Which of 11 crystals of 5 elements has a bulk modulus of 71 GPa, within 3 GPa? Each candidate is calculated in turn. The calculations use PET-MAD-S 1.6 in UPET. The table below shows the mean nearest-neighbour distance for each candidate. These values come from earlier calculations.

\begin{tabular}{lrr}
\hline
candidate & structure & mean nearest-neighbour distance (Å) \\
\hline
Mg2GeSnAs2P2 & C2 & 2.45 \\
AlGa4InAs2P4 & Cm & 2.39 \\
Cd2Hg6Te6SeS & R3m & 2.72 \\
AlIn5AsPN4 & Cm & 2.16 \\
La4Cu2AgHgSb8 & I-42m & 3.00 \\
Al2Ga3InAs2N4 & P1 & 2.04 \\
K2Na2Pb2PN3 & Fmm2 & 2.47 \\
ZnBeGeSnP4 & Ama2 & 2.30 \\
Na3Sc3Ag6As4P2 & P321 & 2.69 \\
AlGa2Cd3Sb3Te3 & Cm & 2.71 \\
Zn4Cd8Te4Se5S3 & P1 & 2.54 \\
\hline
\end{tabular}

The candidates are crystals of 5 elements. For such crystals of 5 elements, earlier results link a larger mean nearest-neighbour distance with a lower bulk modulus in most cases. The choice relies on this link.

A first calculation for AlIn5AsPN4 gives 105 GPa.

The result is above the target. So a crystal with a larger mean nearest-neighbour distance comes next: K2Na2Pb2PN3, at 2.47 Å. It yields 33 GPa.

A linear estimate from the last two results points to a mean nearest-neighbour distance near 2.31 Å. The closest candidate left is ZnBeGeSnP4, with 2.30 Å. Its result is 73 GPa.

This crystal is the one sought. The search ends.